# Screening of crystals that contain lead for a target maximum atomic spin moment

The question was which of 10 crystals that contain lead would reach a maximum atomic spin moment of 1.5 μB, to within 0.1 μB. To answer it, the maximum atomic spin moment was calculated for one candidate after another with PBE, using CP2K. The atomic positions and cell shapes came from an earlier relaxation with PBEsol. The table below lists the density of states near the Fermi level of each candidate, taken from earlier calculations.

```
candidate           DOS within 0.2 eV of the Fermi level (states/eV per atom)
CdFePb2O4 (Pmmm)                                                        0.257
ZrCo2PbO6 (P4/mmm)                                                      0.364
Ir2Pb2O5 (P4/mmm)                                                       0.603
RuSnPb2O6 (C2/m)                                                        0.432
ZrRuPb2O6 (I4mm)                                                        0.271
CaFePb2O4 (Pmmm)                                                        0.246
CaRu2PbO6 (R3m)                                                         1.038
YRu3Pb2 (P6/mmm)                                                        1.173
VPbO3 (P4mm)                                                            0.182
LaTiPb4 (P6/mmm)                                                        1.335
```

Earlier results for crystals that contain lead showed that those with a higher density of states near the Fermi level mostly had a smaller maximum atomic spin moment, and this was used to guide the choice of candidates.

For the first candidate, CaRu2PbO6, the maximum atomic spin moment was 0.0 μB.

Because the result was too low, the search turned to a lower density of states near the Fermi level. RuSnPb2O6, with a density of states near the Fermi level of 0.432 states/eV per atom, gave 1.5 μB.

This identified the crystal that had been sought, so no more candidates were checked.